### Tuning the lattice parameter a of Sn (diamond) by share of Sn replaced by Al

Calculations with SevenNet-0 in SevenNet were used to determine at which share of Sn replaced by Al the lattice parameter a of Sn (diamond) came to 6.59 Å, within 0.01 Å. Runs were possible at 0, 3.12, 6.25 and 12.5 % and at no intermediate or further settings.

A first run was made at 0 % and gave 6.64 Å.

Since the first run was at the limit of the range and gave too high a value, every remaining candidate lay on one side of it. The following run used 6.25 % and returned 6.59 Å. The result lay within the tolerance of the target, so the search for 6.59 Å was complete after two runs.